## The minimum direct gap of films that contain scandium: a targeted search

Calculations with r2SCAN+rVV10 in the unnamed code are used to identify which of 11 films that contain scandium has a minimum direct gap of 2.784 eV, within 0.080 eV. The candidates are treated one at a time.

For each candidate, the mean nearest-neighbour distance has been obtained in earlier calculations. These values are as follows.

```
candidate             crystal structure                     film  mean nearest-neighbour distance (Å)
YSc2In2N5(010)                     Imm2                    6.9 Å                                2.269
ScInO3(0001)                        R-3                    4.7 Å                                2.008
ScN(110)                    zinc blende                    8.6 Å                                2.051
Sc2GeTe3Se(010)                    Imm2                   14.5 Å                                2.712
ScAlN2(010)                      Pna2_1                   13.7 Å                                1.906
YScInN3(110)                       I4mm                    9.4 Å                                2.245
Y2ScGaN4(11-20)                     R3m                    8.2 Å                                2.139
Sc2Tl5Bi3Te10(11-20)                  –  11 Å, Sc at the surface                                3.018
YScIn2N4(11-20)                       –    7 Å, Y at the surface                                2.105
ScInN2(11-20)                         –   7 Å, Sc at the surface                                2.059
ScIn2Cu3O6(010)                    C2/m                    9.8 Å                                1.888
```

The choice is guided by earlier results for films that contain scandium, in which those with a larger mean nearest-neighbour distance mostly have a smaller minimum direct gap.

The first crystal calculated is ScAlN2(010), with the result 2.983 eV. With the value too high, ScN(110) is chosen next for its larger mean nearest-neighbour distance of 2.051 Å. Its result is 2.045 eV. Since the value is too low, a candidate with a smaller mean nearest-neighbour distance follows, namely ScInO3(0001) with 2.008 Å. The calculation gives 2.588 eV. The search ends here without a match. Taken together with the guiding rule, the results so far place the mean nearest-neighbour distance of the wanted crystal between 1.906 Å and 2.008 Å, yet none of the untried candidates falls in this interval. The closest result, obtained after three runs, was that of ScInO3(0001), at 2.588 eV.